Calculations with SevenNet-0 in SevenNet were used to find which of 13 crystals of space group I4/mmm has a formation energy of -1.3128 eV/atom, within 0.0700 eV/atom. We calculated one candidate at a time. The candidates and their known mean atomic mass are listed below.

```
candidate   mean atomic mass (u)
Ru2Pb3O7                      78
Sr3Ru2O7                      48
Ca3Ru2O7                      36
MnAl4Ni                       37
HfCu2Si2                      72
Nd2CuS4                       69
Zr2HfN3                       67
NbW2                         154
Nb2Mo3                        95
SrLa2Cu2O6                    54
TaW2                         183
Hf2Ti3N5                      57
Ba3Ru2O7                      61
```

Earlier results for crystals of space group I4/mmm show that those with a higher mean atomic mass mostly have a higher formation energy. This trend guides the choice of candidates.

We started with Zr2HfN3, which gave -1.7362 eV/atom.

The last result fell short of the target. We therefore moved to a higher mean atomic mass and calculated Nb2Mo3 (95 u), obtaining -0.1825 eV/atom.

To lower the result, the next candidate needed a lower mean atomic mass. Nd2CuS4, with 69 u, gave -1.4223 eV/atom.

From the last two results, a linear estimate puts the target at a mean atomic mass of roughly 71 u. Among those left, HfCu2Si2 is nearest with 72 u. It yielded -0.4293 eV/atom.

The search ended without a match. Given the results so far and the rule that guided the search, the wanted crystal should have a mean atomic mass between 69 u and 72 u. None of the untried candidates falls within this interval. The closest result was that of Nd2CuS4, at -1.4223 eV/atom.